**Setting the density of HfNb3O8 (Immm) with the biaxial strain in the (010) plane: a worked example**

The target is a density of 6.53 g/cm³ for HfNb3O8 (Immm). A deviation of up to 0.02 g/cm³ is acceptable. We change the biaxial strain in the (010) plane and calculate with PBE in VASP. Only the following settings can be chosen for a run: 0, +1.2, +2.4 and +3.6 %.

Our starting point is 0 %. There the calculation gives 6.64 g/cm³. The current value is too high. Here the physics helps, since stretching a crystal usually lowers its density. The next setting is therefore +2.4 %. It gives 6.41 g/cm³.

Let us use a straight line through the last two results. It suggests about +1.1 %. The closest setting we can run is +1.2 %. The result there is 6.52 g/cm³. The result is close enough to the target of 6.53 g/cm³. We can stop the search now.

Here are all the runs from this text, one per row, in the order they were made.

```
strain (%)  density (g/cm³)
0                      6.64
2.4                    6.41
1.2                    6.52
```